Here, 9 crystals that contain phosphorus are candidates. One of them should have a formation energy of -0.32 eV/atom, within 0.01 eV/atom. The candidates are calculated one by one with PBE, using Quantum ESPRESSO 7.5.

For each candidate, the mean atomic mass is known in advance. The values are as follows.

```
candidate    structure  mean atomic mass (u)
Al4Ga2As4PN       C222                  49.3
Al2Ga4Sb3P3       Pmm2                  65.9
Al6Sb3As2P          Pm                  59.0
Al3BP4           P-43m                  27.0
Al6InAs6P         Imm2                  54.1
Al2Ga2InP5          Cm                  46.3
Al2InP3           P3m1                  43.6
FeNi2PO6            R3                  30.0
Al5AsP4          I-4m2                  33.4
```

It has been found for crystals that contain phosphorus that, where the mean atomic mass is higher, the formation energy is mostly higher as well. This guides the search.

The search begins with Al5AsP4. It gives -0.60 eV/atom. The value is too low. The next candidate, Al2Ga2InP5, has a higher mean atomic mass (46.3 u). For it, -0.46 eV/atom is obtained. The last two results are joined by a straight line. It meets the target near a mean atomic mass of 59.2 u. So Al6Sb3As2P is taken, at 59.0 u, and gives -0.32 eV/atom. The crystal sought has therefore been found.